## Searching crystals of three elements for a wanted bulk modulus

Let's search 10 crystals of three elements for one whose bulk modulus comes to 38 GPa, within 7 GPa, calculating one candidate at a time with PET-OMAD-S in UPET 0.3.1. Here is the volume per atom for every candidate, taken from earlier calculations:

```json
[
  {"candidate": "KPbSb", "structure": "P4/nmm", "volume per atom (Å³)": 38.33},
  {"candidate": "LuTiN2", "structure": "P4/mmm", "volume per atom (Å³)": 10.87},
  {"candidate": "Sc3RhRu2", "structure": "P-3m1", "volume per atom (Å³)": 15.91},
  {"candidate": "GaAg6Sb", "structure": "Pmm2", "volume per atom (Å³)": 17.52},
  {"candidate": "Zr4Si3Ge", "structure": "P2/m", "volume per atom (Å³)": 17.89},
  {"candidate": "MgGeN2", "structure": "I-42d", "volume per atom (Å³)": 11.78},
  {"candidate": "Na2Mg5Sn3", "structure": "I4/mmm", "volume per atom (Å³)": 25.37},
  {"candidate": "Nb4C4N", "structure": "Cm", "volume per atom (Å³)": 11.65},
  {"candidate": "Ga2CdSe4", "structure": "I-4", "volume per atom (Å³)": 25.27},
  {"candidate": "Al2CuPt", "structure": "P-6m2", "volume per atom (Å³)": 14.16}
]
```

Going by earlier results for crystals of three elements, those whose volume per atom is larger mostly have a bulk modulus that is lower. That steers the next pick. First up is Nb4C4N, at 239 GPa. That is too high, so a crystal with a larger volume per atom comes next: KPbSb, with a volume per atom of 38.33 Å³. It gives 19 GPa. This undershoots. The search turns to Na2Mg5Sn3, whose volume per atom is smaller at 25.37 Å³. The result is 27 GPa. The result lies below the target. The next candidate therefore has a smaller volume per atom, namely Ga2CdSe4 at 25.27 Å³, and gives 35 GPa. Here we have it: this crystal is the one we wanted.